## On the choice of biaxial strain in the (001) plane that gives Si2CN4 (Aea2) a desired mean nearest-neighbour distance

The question here is at which biaxial strain in the (001) plane the mean nearest-neighbour distance of Si2CN4 (Aea2) reaches 1.5035 Å, within 0.0010 Å, and calculations with PBEsol in Quantum ESPRESSO 7.5 are used to answer it. It should be kept in mind that the available settings are restricted to -2.4, -1.2, 0, +1.2 and +2.4 %, and no calculation can be performed between or beyond them.

The search opens with a run at 0 %, which gives 1.4959 Å.
It is known that stretching a crystal usually moves its atoms apart. With the current value too low, this fixes the side on which the search must continue, and the run with +2.4 % returned 1.5118 Å.
Taking the last two results as lying on a straight line gives an estimate of about +1.1 % for the target. The closest setting available is +1.2 %, where the calculation gives 1.5037 Å.
This meets the target 1.5035 Å within the tolerance, which concludes the search after three runs.

Taken together, the runs form the sequence set out in the following table.

| strain (%) | mean nearest-neighbour distance (Å) |
|---|---|
| 0 | 1.4959 |
| 2.4 | 1.5118 |
| 1.2 | 1.5037 |